**Search for the biaxial strain in the (001) plane that gives ZrCuPb2 (P4/nmm) a target mean nearest-neighbour distance**

The question is at which biaxial strain in the (001) plane the mean nearest-neighbour distance of ZrCuPb2 (P4/nmm) reaches 2.9180 Å, within 0.0010 Å. Calculations with MACE-MPA-0 in MACE 0.3.16 answer it. Calculations can be performed at 0, +1.2, +2.4 and +3.6 % and at no other setting.

The first setting is 0 %. It yields 2.9027 Å.

Status: the value is too low. Known relation: stretching a crystal usually moves its atoms apart. Next setting: +2.4 %. Result: 2.9181 Å.

This value is within the tolerance around the target of 2.9180 Å. The search is complete after two runs.

Interpolating between the runs gives about +2.38 % for exactly 2.9180 Å.